Among 11 crystals of four elements, we look for one with a minimum direct gap of 0.940 eV within 0.200 eV. The minimum direct gap is calculated for one candidate at a time with PBE in GPAW 26.7.0.

Below, each candidate is listed with its known mean atomic mass.

| candidate | structure | mean atomic mass (u) |
|---|---|---|
| TiTl2As2S6 | P-3 | 72.62 |
| LaY2ScO6 | P3m1 | 45.77 |
| CaGaGeH | P3m1 | 45.86 |
| Cs2GaAgCl6 | P-3m1 | 65.61 |
| Ge4Te2SeS | Pmm2 | 82.09 |
| Na2InBr2Cl | P3m1 | 59.34 |
| BaSrTi2O6 | Fm-3m | 41.67 |
| Sr2ZrSnO6 | Amm2 | 48.12 |
| Ba2CdB6O12 | R-3 | 30.66 |
| CsTlAs2F12 | P-1 | 44.69 |
| ZrHfSi2O8 | P2 | 37.82 |

For crystals of four elements, earlier results link the mean atomic mass to the minimum direct gap. Those with a higher mean atomic mass mostly have a smaller minimum direct gap. The search makes use of this trend.

Candidate 1 is Ge4Te2SeS. Its minimum direct gap is 0.232 eV. Too low a result calls for a lower mean atomic mass. The candidate Cs2GaAgCl6, at 65.61 u, gives 2.305 eV. From a straight line through the last two results, the target lies at a mean atomic mass of about 76.46 u. The next candidate is TiTl2As2S6, with 72.62 u. Its result is 1.051 eV. The result agrees with the target of 0.940 eV within the tolerance. This crystal is the one looked for.